**Search over thickness of a film with (100) faces for the target minimum direct gap of SnO2 (rutile)**

Target: a minimum direct gap of 1.81 eV for SnO2 (rutile), tolerance 0.02 eV. Variable: thickness of a film with (100) faces. Calculations: PBEsol in GPAW 26.7.0. The accessible settings are limited to 4.8, 7.2, 9.5 and 11.9 Å.

The search starts at 11.9 Å, which gives 1.54 eV.

Result of the first run, made at an extreme setting: too low. This leaves settings on one side only. 7.2 Å is run next and gives 1.82 eV. The result meets the target of 1.81 eV within tolerance. The search ends after two runs.